Runs with PBEsol in VASP 6.6.1 were used to locate the biaxial strain in the (010) plane at which the strain normal to the plane of Ni3Cu3Sn2 (Pm) equals -2.0 % to within 0.2 %. Calculations can only be done at -2.4, -1.2, +1.2 and +2.4 %.

The first run is at +1.2 % and gives -1.1 %. So far the value is too high. The next setting follows from the fact that a crystal that is stretched in a plane usually gets thinner across it, which points to +2.4 %. Its result is -2.1 %. This is close enough to -2.0 %, and the search ends after two runs.